Which of 10 crystals that contain titanium has a formation energy of −0.29 eV/atom within 0.05 eV/atom? Candidates calculated in turn with SevenNet-l3i5 using SevenNet 0.13.0.

Mean nearest-neighbour distance for each candidate, from earlier calculations:

\begin{tabular}{lr}
\hline
candidate & mean nearest-neighbour distance (Å) \\
\hline
TiGe3O6 (P4/mmm) & 2.030 \\
TiSi2SnO8 (I-4m2) & 1.710 \\
TiTa2AlCo8 (P3m1) & 2.454 \\
TiC (zinc blende) & 2.049 \\
Ti3Sb (Pm-3n) & 2.686 \\
TiAg3 (P6\_3/mmc) & 2.869 \\
TiAl4Cu (Amm2) & 2.721 \\
Ti2InC (P6\_3/mmc) & 2.358 \\
TiMoN (I4\_1md) & 2.072 \\
TiTaV2C4 (P2/c) & 2.112 \\
\hline
\end{tabular}

Guide for the search: in earlier results for crystals that contain titanium, formation energy mostly rises with mean nearest-neighbour distance, a larger mean nearest-neighbour distance going with a higher formation energy.

Began with Ti3Sb, which gives −0.46 eV/atom.

To bring the result up, TiAl4Cu is calculated next, with a larger mean nearest-neighbour distance of 2.721 Å. It gives −0.28 eV/atom.

That meets the target of −0.29 eV/atom, so this crystal is the one looked for. Stopped after two runs.